We seek the pressure at which the lattice parameter c of CdAs2 (I4_122) comes to 4.713 Å, within 0.001 Å. Each run is a calculation with PET-MAD-S 1.6 in UPET 0.3.1. The settings open to calculation are 0, 0.5, 1 and 1.5 GPa.

Starting at 0 GPa, we obtain 4.723 Å.
The value so far is too high. It is known that pressure usually shortens the lattice parameters. The next setting is therefore 1 GPa, on the side this points to. It gives 4.703 Å.
By a linear estimate, the target lies at about 0.50 GPa. The closest setting we can use is 0.5 GPa, which gives 4.713 Å.
With this result the target is met within the tolerance. In total the search took three runs.